The target is a minimum direct gap of 1.12 eV, within 0.10 eV. The candidates are 10 crystals that contain oxygen. Each run uses PBEsol+D3(BJ) in Quantum ESPRESSO on one candidate. Before these calculations, all structures were relaxed with PBEsol. For every candidate, the mean atomic mass is already known. It is given in the table below.

| candidate | structure | mean atomic mass (u) |
|---|---|---|
| SiO2 | fluorite | 20 |
| CaSnB2O6 | R-3 | 28 |
| CaZnC2O6 | R-3 | 23 |
| Ga3InO6 | Cm | 42 |
| Rb6CuAuO2 | P-6m2 | 81 |
| ZnCdSn2O6 | R3 | 51 |
| InHO2 | Pmn2_1 | 37 |
| CaMgC2O6 | R-3 | 18 |
| Mg3ZnO4 | C2/m | 25 |
| RbLaAu4O8 | I-4 | 81 |

For crystals that contain oxygen, earlier results link mean atomic mass and minimum direct gap. A higher value of one mostly comes with a lower value of the other. The choice of candidates follows this.

A first calculation for CaSnB2O6 yields a minimum direct gap of 4.23 eV. The result is too high. So the search turns to a higher mean atomic mass. The choice is Rb6CuAuO2, at 81 u. Its result is 1.07 eV. The result matches the target of 1.12 eV within the tolerance. The search ends with this crystal.